## Selecting from crystals of four elements by effective electron mass

The question is which of 11 crystals of four elements reaches an effective electron mass of 0.190 mₑ, within 0.020 mₑ. We answer it by calculating one candidate after the other with PBE in VASP 6.6.1.

The band gap of each candidate is known from earlier calculations and is listed below.

| candidate | structure | band gap (eV) |
|---|---|---|
| Ba2ZnB6O12 | R-3 | 4.74 |
| CsTi2InO6 | P4/mmm | 1.05 |
| RbNaBi2O4 | C2 | 2.11 |
| Cs3K9Zn2Se8 | Cm | 1.67 |
| ZrSi2GeO8 | I-4 | 2.23 |
| ZnCd5Se5S | Cm | 0.59 |
| Na3LiBr2Cl2 | Cmm2 | 4.27 |
| RbPbI2Br | P4/mmm | 1.49 |
| AlGa5As5P | P3m1 | 0.49 |
| SrLa2SnO6 | R32 | 1.61 |
| SiGe3Sn4O16 | Pmm2 | 1.03 |

For crystals of four elements, earlier results suggest that band gap and effective electron mass mostly rise together. A candidate with a larger band gap is therefore likely to have a larger effective electron mass, and we choose accordingly. Starting with SrLa2SnO6, we obtain 0.538 mₑ. The value lies above the target. Moving to a smaller band gap, we calculate AlGa5As5P, whose band gap is 0.49 eV, and get 0.046 mₑ. A straight line through the last two results puts the target at a band gap of about 0.82 eV. Among the crystals left, SiGe3Sn4O16 comes nearest, with 1.03 eV, and it gives 0.198 mₑ. That is close enough to the target of 0.190 mₑ, so this crystal is our answer.